Here the search runs over 12 crystals that contain vanadium. The aim is a volume per atom of 8.45 Å³, within 0.30 Å³, and each candidate is calculated separately with PBEsol in GPAW 26.7.0.

The following table lists the known mean atomic mass of every candidate.

\begin{tabular}{lr}
\hline
candidate & mean atomic mass (u) \\
\hline
V3B4 (Immm) & 28 \\
TiNb2VO8 (Pmmm) & 34 \\
ZrTiV2Si4 (Pmmm) & 44 \\
Zr2V3W4Mo (Cmm2) & 117 \\
VAlFeCo (F-43m) & 48 \\
VNi2 (Immm) & 56 \\
HfVN2 (P4/mmm) & 64 \\
VIr3 (Cu3Au type) & 157 \\
TaVGe4 (Pmc2\_1) & 87 \\
YVO4 (I4\_1/a) & 34 \\
TiVC2 (P4/mmm) & 31 \\
HfVO4 (P-4m2) & 49 \\
\hline
\end{tabular}

Within crystals that contain vanadium, earlier results show a higher mean atomic mass mostly paired with a larger volume per atom, and this is what guides the choice here. Starting with ZrTiV2Si4, we find a volume per atom of 14.23 Å³. This is too high, so the next candidate should have a lower mean atomic mass: V3B4, with a mean atomic mass of 28 u. It gives 8.39 Å³. With this, the crystal that matches the target of 8.45 Å³ has been found.